# Search over biaxial strain in the (0001) plane for a set electronic permittivity of BaTiO3 (R3m)

Target: an electronic permittivity of 5.979 for BaTiO3 (R3m), within 0.040. To get there, the biaxial strain in the (0001) plane is changed and each run is calculated in Quantum ESPRESSO 7.5 with PBEsol. Runs can be done only at -3, -1.5, 0, +1.5 and +3 %.

The first setting tried is −3 %, which gives 6.312.
With the first run at the end of the range and the result too high, the search can only go one way. 0 % comes next and gives 5.952.
Close enough to 5.979. Stopped after two runs.